Sought is the biaxial strain in the (0001) plane that brings the density of Ga3InTe4 (P3m1) to 5.42 g/cm³, to within 0.02 g/cm³, as calculated with PBE+D3(BJ) in VASP 6.6.1. Only the following settings are available: 0, +1.5, +3 and +4.5 %.

At 0 %, the first run gives 5.55 g/cm³. Known from physics: stretching a crystal usually lowers its density. With the current value too high, the search moves to +3 % and obtains 5.33 g/cm³. The straight line through the last two points meets the target near +1.8 %. Next, then, is +1.5 %, with 5.43 g/cm³. Here the result meets the target of 5.42 g/cm³ within the tolerance, and the search is finished.

Below is a summary of all runs, kept in the order in which they were performed.

| strain (%) | density (g/cm³) |
|---|---|
| 0 | 5.55 |
| 3 | 5.33 |
| 1.5 | 5.43 |